Task: find the pressure at which the change in volume per atom of Si5Ge2Pb5 (P3m1) reaches -8.8 %, within 0.4 %. Calculations with LDA in VASP answer this. At 2, 4, 6 and 8 GPa a run is possible, and at no other setting.

The first run, at 4 GPa, gives -6.5 %. That is too high. One run cannot show which way to go, so a second one follows at 6 GPa. It gives -8.9 %. That is within the tolerance of the target, so the search ends.